The question here: at what biaxial strain in the (0001) plane does the volume per atom of MgS (P3m1) reach 22.488 Å³, within 0.040 Å³? We answer it with PET-OMat-S+D3(BJ) calculations in UPET 0.3.1. In this set of calculations, runs are possible at -1, 0, +1 and +2 % and nowhere in between.

The first run, at +2 %, gives 22.722 Å³. The current value is too high. From physics, stretching a crystal usually gives it more volume, so the search moves on to 0 %. The result is 22.248 Å³. Going by a straight line through the two latest runs, the target sits at about +1.0 %. We run at +1 % and obtain 22.491 Å³. This lands close enough to 22.488 Å³, and we stop.